Selection from crystals that contain tellurium by effective hole mass

Among 11 crystals that contain tellurium, an effective hole mass of 0.342 mₑ (tolerance 0.010 mₑ) is sought. Each candidate is calculated in turn with LDA using VASP.

The minimum direct gap of each candidate is known from previous calculations:

| candidate | minimum direct gap (eV) |
|---|---|
| Al4TeSe2S (R3m) | 1.24 |
| Li5InTeN2 (P4/mmm) | 0.94 |
| GeTeO4 (Cmmm) | 1.69 |
| Ga2TeSe (P-3m1) | 0.35 |
| Zn6Te4SeS (P3) | 0.74 |
| CdPbTeSe (P3m1) | 1.01 |
| Mg6Te4SeS (P3) | 1.92 |
| YBiTeO2 (I4mm) | 1.54 |
| BaLiTeF (P4/nmm) | 2.50 |
| Mg4TeSe2S (Amm2) | 1.63 |
| Zn5TeS4 (I-4m2) | 1.18 |

In earlier results for crystals that contain tellurium, the effective hole mass is mostly larger when the minimum direct gap is larger. This is used to choose the next candidate.

1. The first candidate is BaLiTeF, with a calculated effective hole mass of 0.604 mₑ.
2. This is too high, so the next candidate has a smaller minimum direct gap: Mg4TeSe2S, with 1.63 eV. It gives 0.449 mₑ.
3. A straight line through the last two results puts the target at a minimum direct gap of about 1.03 eV. Of the remaining candidates, CdPbTeSe comes nearest, with 1.01 eV. It gives 0.347 mₑ.

This meets the target: CdPbTeSe, with 0.347 mₑ.